Selecting from crystals of space group P-43m by band gap

Which of 12 crystals of space group P-43m has a band gap of 0.856 eV, within 0.090 eV? We calculate the band gap candidate by candidate with PBE in GPAW with local orbitals. We take the crystal structures as relaxed with PBEsol and do not relax them again.

The mean atomic mass is already known for every candidate. The table lists it:

<table>
<tr><th>candidate</th><th>mean atomic mass (u)</th></tr>
<tr><td>Zn3CdTe4</td><td>102.37</td></tr>
<tr><td>TaCu3Se4</td><td>85.93</td></tr>
<tr><td>Be4TeS3</td><td>32.48</td></tr>
<tr><td>Zn4Se3S</td><td>66.31</td></tr>
<tr><td>ZnCd3Te4</td><td>114.13</td></tr>
<tr><td>Cu4I3Cl</td><td>83.79</td></tr>
<tr><td>Be4Te3S</td><td>56.36</td></tr>
<tr><td>Cu4ICl3</td><td>60.93</td></tr>
<tr><td>TaCu3S4</td><td>62.48</td></tr>
<tr><td>Zn4SeS3</td><td>54.58</td></tr>
<tr><td>SiSn3C4</td><td>54.03</td></tr>
<tr><td>In4Sb3P</td><td>106.94</td></tr>
</table>

Among crystals of space group P-43m, a higher mean atomic mass has mostly gone together with a smaller band gap in earlier results, and the search makes use of this. The first candidate is Zn3CdTe4, and its band gap comes out as 1.153 eV. Too high. Next comes ZnCd3Te4, with a higher mean atomic mass of 114.13 u. We obtain 0.889 eV. This crystal matches the target of 0.856 eV, and the search stops after two runs.